## Tuning the lattice parameter b of Al2Ga2SnO8 (C2/m) through the share of O replaced by Cl

For Al2Ga2SnO8 (C2/m), we look for the share of O replaced by Cl that brings the lattice parameter b to 3.096 Å, allowing a tolerance of 0.001 Å. Each run is a PET-OMat-S calculation in UPET 0.3.1. Keep in mind that runs are possible at 0, 2.5, 4.17 and 6.25 % and at no other settings.

At 4.17 %, the first calculation yields 3.099 Å.

This is too high, and a single run does not tell us which way to go, so we make a second run at 0 %. It gives 3.094 Å.

By a linear estimate through the last two runs, the target lies near 1.7 %. The run at 2.5 %, the nearest available setting, gives 3.096 Å.

The result is within the tolerance of the target value, so no further runs are needed. In total the search took three runs.